The question addressed here is what number of layers gives ZrS2 (CdI2 type) an electron affinity of 5.537 eV, within 0.007 eV. It is answered by a sequence of LDA calculations in Quantum ESPRESSO. Calculations are available only at the following settings: 1, 2, 3 and 5 layers.

Starting at 2 layers, the value obtained is 5.613 eV.

The result lies above the target. To establish the direction of the trend, a second run is performed at 3 layers, with the result 5.649 eV.

The last step moved the value away from the target, so the next run is made on the other side, at 1 layer. It gives 5.540 eV.

The deviation from the target is within the tolerance, and the search stops here.